At which share of V replaced by W does the transverse speed of sound of V (bcc) come to 2.13 km/s, within 0.04 km/s? We answer this with calculations using PET-OMAD-S in UPET. Runs are possible only at 25, 50, 75 and 100 %, and the search therefore stays within this set.

The first run, at 100 %, gives 2.47 km/s. An extreme setting opens the search, and its result exceeds the target. The remaining candidates therefore all lie on one side. The protocol now runs 50 % and records 2.11 km/s. The result meets the target of 2.13 km/s within the tolerance, so the search stops here. Interpolating between the runs, we place exactly 2.13 km/s at about 52.8 %.